One candidate at a time, PBE runs in CP2K 2026.2 look for a crystal among 8 crystals of space group I4mm with a formation energy of -1.49 eV/atom, within 0.10 eV/atom. Known mean atomic mass of the candidates:

```
candidate   mean atomic mass (u)
ZrMoS5                        50
In2Ni3Ag                      86
IrWO5                         65
Hf4Mo3C3N4                    78
KLaMoO4                       48
NiCuRu                        74
Sr3HfSnO7                     56
SrTi2PbO6                     49
```

For crystals of space group I4mm, earlier results suggest that the formation energy is mostly higher where the mean atomic mass is higher, so the choice follows the mean atomic mass.

Starting with Sr3HfSnO7, the calculated formation energy is -2.75 eV/atom. The result is too low. Next comes NiCuRu, whose mean atomic mass is higher (74 u). It gives 0.17 eV/atom. A straight line through the two latest results reaches the target at a mean atomic mass of about 64 u. Next is IrWO5, the closest left at 65 u, giving -1.27 eV/atom. Search closed without a match. The results so far and the search rule place the wanted crystal at a mean atomic mass between 56 u and 65 u, but none of the untried candidates falls in that range. The closest result was that of IrWO5, at -1.27 eV/atom.